### Finding the share of S replaced by Se that gives Mo4Te5S3 (Cm) the wanted formation energy

I searched for the share of S replaced by Se that gave Mo4Te5S3 (Cm) a formation energy of −0.4704 eV/atom within 0.0040 eV/atom, calculating each setting with r2SCAN+rVV10 in VASP. Runs were possible at 0, 33.3, 66.7 and 100 % and at no other settings.

My first run was at 100 %. It gave −0.4472 eV/atom.

The result from the first run, made at an end setting, was too high. Because no setting existed past that end, the search could only continue in one direction, and 66.7 % gave −0.4725 eV/atom. With that run inside the tolerance, the search was complete after two runs.